Search among crystals that contain bismuth for a given volume per atom

Which of 13 crystals that contain bismuth has a volume per atom of 13.72 Å³, within 1.00 Å³? This was determined by calculating the volume per atom of one candidate at a time in MACE 0.3.16 with MACE-MPA-0. The mean atomic mass is already known for every candidate and is listed below.

```
candidate         structure  mean atomic mass (u)
NbBiH2O6                R-3                  40.0
Ni3SnBi               P-6m2                 100.8
Li4TaNbVBiO12            R3                  37.7
Al2BiP                  R3m                  73.5
SrBiO3               P2_1/c                  68.9
RbBi2           cubic Laves                 167.8
AlInBiP                 R3m                  95.4
Cd2Ag3BiO6             C2/m                  71.1
Ga3Bi2P               I-4m2                 109.7
BaCa2Bi2             Cmc2_1                 127.1
CsNa2Bi             Heusler                  97.0
Bi6Sb2AsPCl2O8           P1                  90.1
TiBiO3                  R3m                  61.0
```

The choice was guided by a trend seen in earlier results for crystals that contain bismuth: a higher mean atomic mass mostly comes with a larger volume per atom.

A first calculation for BaCa2Bi2 yields 38.28 Å³.

Too high a value is obtained, so the search moves to a lower mean atomic mass. NbBiH2O6, at 40.0 u, gives 10.05 Å³.

Taking the last two results as a straight line, the target corresponds to a mean atomic mass of roughly 51.3 u. TiBiO3 (61.0 u) is the nearest remaining candidate, and 13.12 Å³ is obtained for it.

This is therefore the crystal that was being looked for, with the target of 13.72 Å³ met within tolerance.